### A search among crystals of space group I-4m2 that contain silicon for a given elastic constant C33

This page tracks a search through 11 crystals of space group I-4m2 that contain silicon for an elastic constant C33 of 241.44 GPa within 10.00 GPa, with each candidate calculated separately in MACE at the MACE-MPA-0 level. Earlier calculations already give the formation energy of each candidate, as listed in the table below.

```
candidate   formation energy (eV/atom)
Si4Pb                             0.24
HfCoNiSi2                        -0.76
GdYSi4                           -0.58
ScTaSi2O8                        -3.10
LaTaSi2O8                        -3.02
YTaSi2O8                         -3.11
ZrHfSiSnO8                       -2.86
ZrHfSi2O8                        -3.32
NbSi2BiO8                        -2.44
ErNiRuSi2                        -0.87
HfTiSi2O8                        -3.13
```

Earlier results for crystals of space group I-4m2 that contain silicon show that those with a higher formation energy mostly have a lower elastic constant C33, and this guides which candidate to try next.

The search begins with Si4Pb, at 92.34 GPa. Below target. The next choice is ErNiRuSi2, with a lower formation energy of -0.87 eV/atom. Its result is 235.24 GPa. That matches the target of 241.44 GPa closely enough, and this crystal is the one the search was after.